Tuning the electron affinity of AlP (zinc blende) by thickness of a film with (110) faces

At which thickness of a film with (110) faces does the electron affinity of AlP (zinc blende) come to 3.887 eV, within 0.040 eV? We answer this with calculations using PBEsol in ABINIT. The settings available for the runs were 3.9, 7.7, 11.6 and 15.5 Å, and no others.

The search begins at 7.7 Å, with a result of 4.501 eV. The value is above the target. With only one run we cannot tell which direction helps, so we try 11.6 Å as well, which gives 4.613 eV. The last step went the wrong way, so we go to the other side, to 3.9 Å. It gives 3.870 eV. That is close enough to the target of 3.887 eV, and the search stops after three runs.